We searched for the strain along [110] under uniaxial stress that brings the minimum optical phonon frequency of AlPO4 (I-4) to 104.96 cm⁻¹ within 0.80 cm⁻¹, calculating each setting with PBEsol in VASP. Calculations are available only at -1.2, 0, +1.2 and +2.4 %, so the answer is limited to these settings.

Starting at 0 %, we obtain 112.83 cm⁻¹.
The value is above the target, but a single run gives no direction, so we tried −1.2 % next and obtained 118.41 cm⁻¹.
By a linear estimate from the last two results the target lies near +1.7 %, so the next run was at +1.2 %, the closest available, giving 105.49 cm⁻¹.
That is close enough to the target, 104.96 cm⁻¹, and the search stops here after three runs.

A complete list of these runs, in the order in which they were made, is given in the table that follows.

```
strain (%)  min. optical phonon at Γ (cm⁻¹)
0                                    112.83
−1.2                                 118.41
1.2                                  105.49
```